I am searching for the pressure that brings the minimum direct gap of LuTaO4 (P-4m2) to 2.591 eV, within 0.005 eV. Each run is an LDA calculation in FLEUR. All geometries come from an earlier relaxation with PBEsol. For this, I am restricted to runs at 0, 3, 6 and 12 GPa.

I started at 0 GPa and got 2.606 eV.

My starting point was already at the end of the range, and the result there was too high. That leaves only one direction to go, so the next run was 3 GPa, which gave 2.593 eV. Good enough: the result is within tolerance, and I made two runs in total.